### A target ionisation energy among films with (10-10) faces that contain tellurium

Which of the 10 films with (10-10) faces that contain tellurium has an ionisation energy of 4.6 eV, within 0.1 eV, is found by calculating candidates in turn with PBE in the unnamed code.

Earlier calculations give the band gap for each candidate, as listed below.

| candidate | crystal structure | film | band gap (eV) |
|---|---|---|---|
| Cd6TeSe2S3(10-10) | P31m | 6.5 Å | 1.8 |
| Mg6Te2SeS3(10-10) | P31m | 6.4 Å | 2.7 |
| Mg2TeS(10-10) | – | 7 Å, S at the surface | 1.4 |
| CdTe(10-10) | wurtzite | 16.2 Å | 1.1 |
| Mg2TeSe(10-10) | – | 7 Å, Se at the surface | 1.6 |
| MgTe(10-10) | NiAs type | 11.0 Å | 1.4 |
| CdPbTe2(10-10) | R-3m | 5.2 Å | 0.6 |
| HgTe(10-10) | P3_221 | 5.5 Å | 0.2 |
| Zn3Cd3TeSe3S2(10-10) | P31m | 12.6 Å | 1.5 |
| SnPb2Te2Se(10-10) | P-3m1 | 11.8 Å | 0.4 |

Earlier results for films with (10-10) faces that contain tellurium show that those with a larger band gap mostly have a higher ionisation energy. This guides the choice of the next candidate. The search begins with Mg6Te2SeS3(10-10), which gives 5.9 eV. To lower the result, CdTe(10-10) is taken next, with a smaller band gap of 1.1 eV. It gives 5.3 eV. The last result is too high, so the next candidate has a smaller band gap: HgTe(10-10), with 0.2 eV. It gives 4.3 eV. The last result is too low, so the next candidate has a larger band gap: CdPbTe2(10-10), with 0.6 eV. It gives 4.6 eV. This is the crystal that was looked for. The search took four runs.